This record addresses the following question: which of 9 crystals that contain lead has a mean nearest-neighbour distance of 3.5644 Å, within 0.0500 Å? The mean nearest-neighbour distance is calculated for one candidate at a time with PBE+D3(BJ) in VASP. For every candidate, the mean atomic mass is available in advance, as shown here.

| candidate | structure | mean atomic mass (u) |
|---|---|---|
| SnPb3O4 | Pm | 100.5 |
| CdPbO2 | Pmma | 87.9 |
| PbGeO3 | Cmcm | 65.6 |
| La3Pb | Cu3Au type | 156.0 |
| Sn3PbI8 | P-3m1 | 131.5 |
| SiPbCl6 | C2 | 56.0 |
| Mg3PbO4 | I4mm | 43.0 |
| ZrPbN2 | P3m1 | 81.6 |
| MgPbI2O2 | Pmm2 | 86.2 |

Among crystals that contain lead, a higher mean atomic mass has mostly gone with a larger mean nearest-neighbour distance in earlier results, and the search uses this as a guide.

The search starts with SiPbCl6, which gives 2.3118 Å. Too low, so the search moves to a higher mean atomic mass. Sn3PbI8, with 131.5 u, gives 3.1928 Å. Since the result is below target, La3Pb is chosen for its higher mean atomic mass of 156.0 u. It gives 3.5362 Å. This value lies within the tolerance, which identifies the crystal sought. The search stops after three runs.